## Finding the pressure that gives CF4 (C2/c) a chosen band gap

We want to find the pressure at which CF4 (C2/c) has a band gap of 13.97 eV, give or take 0.06 eV. To do so, we run calculations with r2SCAN0 in the unnamed plane-wave code. The atomic positions and cell shapes come from an earlier relaxation with HSE06+D3, a different method from the one used for the values themselves. Only the following settings can be computed: 0, 2, 4 and 8 GPa.

We begin at 2 GPa, which gives 13.66 eV. The value is below the target, but from one run we cannot yet tell which way the setting should change. A second run at 4 GPa gives 13.94 eV. The value now falls within the accepted range around the target, so the search is complete after two runs.